**Which of the crystals of space group Cm has the band gap we are after?**

Here the goal is a band gap of 1.18 eV, to within 0.10 eV, and the candidates are 14 crystals of space group Cm. Using r2SCAN+rVV10 in VASP 6.6.1, we calculate them one at a time. These calculations start from structures that had already been relaxed with another method, PBE. Each candidate's mean atomic mass is known in advance, as the table shows:

```
candidate,mean atomic mass (u)
ScAl4InN6,29.3
Ga4SbAsP2,67.2
GaAlSb2,85.1
Li4SiGeSe6,50.2
Cd2TeS,96.1
Ge2Sb2Te5,114.1
Ga2Pt3Sn2,137.4
ScInS3,51.2
Al2In3As2P3,64.1
Sc2SiGeO7,27.5
Ti2NbAl8,36.8
GaB5P6,25.8
Al3GaB2P6,29.8
AlWN2,59.7
```

Past results for crystals of space group Cm point the way, since a higher mean atomic mass in these crystals has mostly come with a smaller band gap.

Our first calculation, for ScInS3, gives 1.50 eV. The value lies above the target. A crystal with a higher mean atomic mass should help, so Al2In3As2P3 (64.1 u) is next, giving 1.21 eV. That settles it: this crystal is the one we were after.